The elastic constant C44 of crystals with the Heusler structure and the search for a target value

Which of 12 crystals with the Heusler structure has an elastic constant C44 of 59 GPa, within 3 GPa? To answer this, we run PET-OMAD-S calculations in UPET, one candidate at a time.

Earlier calculations give the volume per atom of each candidate, as listed below.

```
candidate  volume per atom (Å³)
HfGaAu2                    17.5
MgZnCu2                    13.4
TiTaNb2                    17.2
LuInPd2                    18.1
LiIn2Pt                    17.3
MgInAg2                    18.3
TiGaCu2                    13.1
TiTaCu2                    14.3
LiCo2Ge                    10.5
Ga2IrRu                    13.5
MgScAu2                    18.0
Ta2CdMo                    17.3
```

Among crystals with the Heusler structure, a larger volume per atom mostly goes with a lower elastic constant C44, according to earlier results. This guides which candidate I pick next.

The search opens with Ga2IrRu, which gives 98 GPa. Since the last value is too high, the next candidate is TiTaNb2, with a larger volume per atom of 17.2 Å³. We obtain 17 GPa. Since the last value is too low, the next candidate is TiTaCu2, with a smaller volume per atom of 14.3 Å³. We obtain 61 GPa. That is close enough to 59 GPa, and the search ends with this crystal.